How we picked a crystal by its formation energy from crystals that contain tantalum

We had 13 crystals that contain tantalum and wanted one with a formation energy of -1.1061 eV/atom, give or take 0.1000 eV/atom. Each candidate took its own PBE calculation in GPAW, one after the other.

For every candidate the mean atomic mass was on hand from the start, listed in the table below.

```
candidate,mean atomic mass (u)
TaNbAs2O10 (P4mm),41.7
CaTa2PbO6 (I-42m),70.5
TaWGe2 (R-3m),127.5
TaAs (NiAs type),127.9
Ta2NbVO10 (Amm2),47.6
K2TaBiO6 (P4/mmm),56.4
Ta2NbN3 (Pmc2_1),82.8
TaVGe2 (R-3m),94.3
TaMo2 (CdI2 type),124.3
TaFeSn2O6 (P4/mmm),57.0
TaNb3As2P2 (Cm),83.9
HfTaGaCo3 (P-6m2),101.0
TaNbO4 (P2_1/c),56.3
```

The choice was guided by earlier results for crystals that contain tantalum, where those with a higher mean atomic mass mostly also had a higher formation energy.

We started with Ta2NbVO10, which gave -2.5681 eV/atom. That was too low, so the next crystal had a higher mean atomic mass. It was TaVGe2, with 94.3 u, and it gave 0.0969 eV/atom. From the last two results, a straight line gave about 73.2 u as the mean atomic mass to aim for. Among the remaining crystals CaTa2PbO6 was closest, at 70.5 u, and it gave -2.3819 eV/atom. We drew a straight line through the last two points, which hit the target at a mean atomic mass of about 82.7 u. The closest remaining candidate was Ta2NbN3 (82.8 u), and it came out at -1.1645 eV/atom. So this was the crystal we had been looking for.